Goal: a mean nearest-neighbour distance of 1.900 Å for AlN (wurtzite), within 0.001 Å, set by biaxial strain in the (0001) plane. All runs are PET-MAD-S 1.6 calculations in UPET. Permitted settings for the runs are -1, -0.5, 0, +0.5 and +1 %. Intermediate values are not available.

A first calculation at −1 % yields 1.876 Å. Stretching a crystal usually moves its atoms apart. As the value is too low, 0 % is the next setting to try. It gives 1.888 Å. From a straight line through the last two points, the target lies near +1.00 %. At +1 %, the nearest setting, the result is 1.900 Å. This is close enough to 1.900 Å. The search is complete.